Searching crystals of space group P3m1 for a given Young's modulus

Target: a Young's modulus of 53.8 GPa, within 4.0 GPa. Candidates: 12 crystals of space group P3m1. Each is calculated in turn with rVV10 in the unnamed plane-wave code. From earlier calculations, the mean nearest-neighbour distance is known for every candidate:

```
candidate	mean nearest-neighbour distance (Å)
ScGeSnSbTe5	3.01
Sc5InSbN5	2.17
PtSO	2.25
Bi5PTe3Se3	3.02
V2TeSe2S	2.51
Zr2TeSe2S	2.73
Pb3I5Br	3.24
TiSnSeS3	2.55
Sn3I5Br	3.19
Ge3I5Br	3.02
Pt4SeS3O4	2.26
Sn4Se7S	2.74
```

Earlier results for crystals of space group P3m1 show that those with a larger mean nearest-neighbour distance mostly have a lower Young's modulus. This guides the choice of candidate.

1. Sn3I5Br comes first. Its Young's modulus is 19.1 GPa.
2. The last result is too low. A smaller mean nearest-neighbour distance points to Sn4Se7S (2.74 Å), which gives 44.3 GPa.
3. The last two results, joined by a straight line, reach the target at a mean nearest-neighbour distance of about 2.57 Å. Of those left, TiSnSeS3 (2.55 Å) is closest. It gives 51.1 GPa.

The result lies within the tolerance, so this is the crystal being sought.